For Mg4SiSnO8 (F-43m), the aim is to locate the share of Mg replaced by Zn at which the lattice parameter a equals 8.363 Å within 0.003 Å. The runs below were done with r2SCAN+D3(BJ)-ATM in the unnamed code. Calculations for this entry are available only at 0, 25, 50, 75 and 100 %.

The search begins at 100 %, where the result is 8.393 Å.

Too high at the extreme setting, so the next run moves inward. At 75 % the result is 8.377 Å.

By a linear estimate from the last two runs, the target should lie near 53 %. Using the closest available setting, 50 %, gives 8.361 Å.

With this the result falls inside the tolerance, so no further runs are needed.

Below, the same runs are set out one per row, following the order in which they were made.

```
share replaced (%)  a (Å)
100                 8.393
75                  8.377
50                  8.361
```